Which of the crystals of four elements has the wanted effective electron mass

Here the target is an effective electron mass of 0.33 mₑ, within 0.01 mₑ. There are 13 crystals of four elements to choose from. We work through them one at a time with LAK in VASP. Before these calculations, each crystal structure had been relaxed with HSE06. From earlier calculations we have the minimum direct gap of all candidates. The table lists them.

```
candidate	minimum direct gap (eV)
MgAlNO (Pmc2_1)	4.2
ZnAlAsSe (R3m)	2.5
Cd4SiGeO8 (P2/m)	1.7
AlHgNO (Pmma)	2.4
ZnAlNO (Pmc2_1)	3.2
AlCdNO (Pmc2_1)	2.2
BeHg2PbTe4 (R3m)	0.6
HfCd4SiO8 (P2/m)	2.1
MgSn2Pb2Se5 (Imm2)	0.7
ZnHg2PbTe4 (R3m)	0.5
Cd4SiSnO8 (P2/m)	1.6
MgHg2PbTe4 (R3m)	0.4
Mg5HgSe2S4 (P3m1)	1.9
```

Earlier results for crystals of four elements show a pattern. Those with a larger minimum direct gap mostly have a larger effective electron mass. This guides our choice.

1. ZnHg2PbTe4 comes first. Its effective electron mass is 0.11 mₑ.
2. That is too low. So we pick a crystal with a larger minimum direct gap: ZnAlAsSe, whose minimum direct gap is 2.5 eV. It gives 0.17 mₑ.
3. This is below the target. Next comes MgAlNO, whose minimum direct gap is larger: 4.2 eV. It gives 0.33 mₑ.

That is the crystal we wanted. It took three runs.